The aim here is a change in volume per atom of -1.90 % for TiGeO4 (F-43m), accurate to 0.30 %, and the setting to vary is the pressure. All runs use r2SCAN in VASP 6.6.1. We should keep in mind that runs can only be made at the following settings: 1.5, 3, 4.5 and 6 GPa.

A first run at 3 GPa yields -2.63 %. The value is below the target. With a single point the direction is not yet known, so a second run follows at 6 GPa. It gives -4.94 %. The straight line through the two most recent results crosses the target close to 2.1 GPa. So we run at 1.5 GPa, the nearest setting, and get -1.36 %. No available setting meets the tolerance. The target of -1.90 % lies between the results for the neighbouring settings 1.5 GPa and 3 GPa, yet both miss it by too much. The nearest is 1.5 GPa, with -1.36 %, and linear interpolation places the target at roughly 2.1 GPa.